Target: a lattice parameter a of 4.875 Å for SiO2 (C222_1), within 0.020 Å. The setting to vary is the pressure. All runs use HSE06 in the unnamed code. Settings are fixed in advance. They are 0, 1.5, 3 and 4.5 GPa, and runs are possible at these only.

The opening run uses 4.5 GPa. It yields 4.643 Å.

The value so far is too low. It is known that pressure usually shortens the lattice parameters. The next setting is therefore 1.5 GPa. It gives 4.865 Å. The result meets the target of 4.875 Å within the tolerance. The search stops after two runs.